You vary the biaxial strain in the (001) plane for Al2CoCu (Cmme) until its density comes to 5.576 g/cm³ within 0.020 g/cm³. The calculations run in Quantum ESPRESSO 7.5 with PBE. Only the settings -1.5, 0, +1.5 and +3 % are available for runs.

The first run, at 0 %, gives 5.857 g/cm³. The current value is too high. From physics we know that stretching a crystal usually lowers its density, so +1.5 % is the sensible next choice. It yields 5.726 g/cm³. The last two runs, joined by a straight line, suggest about +3.2 %. The closest available choice is +3 %, and it yields 5.590 g/cm³. This lies within the tolerance, so the search stops.